The task is to find a crystal with a maximum zone-centre phonon frequency without LO shift of 349.1 cm⁻¹ among 10 crystals that contain arsenic. A result within 9.0 cm⁻¹ counts. We run r2SCAN in VASP, one candidate at a time.

We already know the volume per atom of every candidate from earlier calculations. Here they are.

```
candidate	structure	volume per atom (Å³)
CdAs2	Pna2_1	27.5
Cd2AsCl	R3m	29.6
Sr3As2	Fdd2	36.9
GaB2As3	Imm2	16.4
KMg4As2P	P4/mmm	24.7
GaAlAs2	P3m1	22.8
RuAs2	Pnnm	16.9
In3Sb2As	Imm2	32.9
Al2GaAsP2	Imm2	21.2
Ga2InAsP2	P3m1	22.9
```

Among crystals that contain arsenic, a larger volume per atom mostly goes with a lower maximum zone-centre phonon frequency without LO shift. This guides our choice. Our first calculation is for CdAs2. It gives 262.6 cm⁻¹. Since the value is too low, a crystal with a smaller volume per atom is chosen next. This is Ga2InAsP2, with 22.9 Å³, and it gives 360.1 cm⁻¹. Above the target, so the next candidate should have a larger volume per atom. KMg4As2P, at 24.7 Å³, gives 328.2 cm⁻¹. After three runs, the search stops here. The results so far and the search rule point to a volume per atom between 22.9 Å³ and 24.7 Å³. None of the untried candidates has a value in that range. The closest result was that of Ga2InAsP2, at 360.1 cm⁻¹.